Using UPET 0.3.1 at the PET-OMat-S level, we search for the biaxial strain in the (001) plane that brings the density of SrF2 (fluorite) to 4.201 g/cm³ within 0.010 g/cm³. Runs are available at -3.6, -2.4, -1.2 and 0 % and at no intermediate values.

We start at 0 % and obtain 4.134 g/cm³. The value so far is too low. Since stretching a crystal usually lowers its density, the next run uses -2.4 % and gives 4.269 g/cm³.

Following a straight line through the latest pair of runs points to roughly -1.2 %. The calculation at -1.2 % returns 4.201 g/cm³. This meets the target: at -1.2 %, the value is 4.201 g/cm³, after three runs.

The complete sequence of calculations is summarized in the following table, in order of execution.

| strain (%) | density (g/cm³) |
|---|---|
| 0 | 4.134 |
| -2.4 | 4.269 |
| -1.2 | 4.201 |